**Searching crystals of space group R-3m that contain gold for a wanted density**

Which of 13 crystals of space group R-3m that contain gold has a density of 8.8 g/cm³, within 0.2 g/cm³? We calculate the density for one candidate at a time with r2SCAN in the unnamed plane-wave code.

The mean atomic mass is already known for each candidate and is listed below.

```
candidate   mean atomic mass (u)
AlAuTe2                    119.8
Ag3Au3Sn2                  144.0
Ni3Au3Sn2                  125.6
AlAu                       112.0
YAuO2                       79.5
InAuSe2                    117.4
AlGaAu                      97.9
Ag6Au7                     155.8
YAuS2                       87.5
AlGaAu2O4                   69.3
Al2Ga2CoAu                  74.9
Au3Pd3Sn2                  143.4
AlInAu2O4                   75.0
```

For crystals of space group R-3m that contain gold, a higher mean atomic mass has mostly gone along with a higher density in earlier results. That trend guides which candidate to try.

We begin with Al2Ga2CoAu, whose density comes out as 7.5 g/cm³. The last result is too low, which points to a crystal with a higher mean atomic mass. For YAuS2, with 87.5 u, we get 5.4 g/cm³. This moves away from the target despite the rule of thumb, a reminder that the mean atomic mass is only a rough guide. We continue with YAuS2 set aside. With the result below the target, we try Ni3Au3Sn2, whose mean atomic mass of 125.6 u is higher. Its result is 12.9 g/cm³. A linear estimate from the last two results points to a mean atomic mass near 104.8 u. The nearest remaining candidate is AlGaAu, at 97.9 u, which yields 8.9 g/cm³. This crystal fits the target of 8.8 g/cm³, which ends the search.